Looking through crystals with the wurtzite structure for the right lattice parameter a

The aim here is to find, among 13 crystals with the wurtzite structure, one with a lattice parameter a of 3.235 Å to within 0.060 Å. Each candidate gets its own CHGNet 0.3.0 calculation in the chgnet package, one after the other.

For guidance we have the mean atomic mass of all candidates, as follows:

| candidate | mean atomic mass (u) |
|---|---|
| CdO | 64 |
| GaN | 42 |
| InP | 73 |
| InSb | 118 |
| InN | 64 |
| ZnTe | 96 |
| CuH | 32 |
| SiC | 20 |
| CuO | 40 |
| LiI | 67 |
| GaP | 50 |
| HgSe | 140 |
| LiF | 13 |

Previous calculations on crystals with the wurtzite structure show a pattern: where the mean atomic mass is higher, the lattice parameter a is mostly larger as well. This steers our choice.

1. Our first calculation, for GaP, gives 3.887 Å.
2. The result is above the target, so the next pick has a lower mean atomic mass. That is SiC, with 20 u, and it gives 3.095 Å.
3. The straight line through the last two results reaches the target at a mean atomic mass of about 25 u, so CuH, with 32 u, is next. It comes out at 2.821 Å.
4. Contrary to the rule of thumb, CuH took us further from the target. Clearly the mean atomic mass doesn't decide everything, and the search goes on. To bring the value up to the target, we chose a crystal with a higher mean atomic mass, namely GaN at 42 u. The result is 3.218 Å.

With that, we have found the crystal we wanted, and no further candidates need checking.